Tuning the density of Ba2HfTiO6 (Fm-3m) by means of the biaxial strain in the (111) plane

This workflow searches for the biaxial strain in the (111) plane that brings the density of Ba2HfTiO6 (Fm-3m) to 7.445 g/cm³ (tolerance 0.020 g/cm³). Each run is a PET-OMat-S+D3(BJ) calculation in UPET 0.3.1. The workflow supports runs at the following settings only: -3, -2, -1 and 0 %.

The search begins with a run at 0 %. The result is 7.244 g/cm³.

Because stretching a crystal usually lowers its density and the current value is too low, the workflow selects -2 % as the next setting. It returns 7.445 g/cm³. This lies within the tolerance, so the search ends.